Find the biaxial strain in the (100) plane for which the mean nearest-neighbour distance of Zn5CdO6 (Cm) is 1.9711 Å, to within 0.0009 Å. The mean nearest-neighbour distance comes from LDA calculations in VASP 6.6.1. The available settings are -1.2, 0, +1.2 and +2.4 %. There are no runs at any other setting.

The first run is at 0 % and gives 1.9596 Å. We know that stretching a crystal usually moves its atoms apart. With the current value too low, that points to +1.2 %, and the run there gives 1.9661 Å.

Draw a straight line through the last two points: it hits the target near +2.1 %. We take +2.4 %, the closest setting, and get 1.9715 Å. This lies within the tolerance of the target, and the search is done.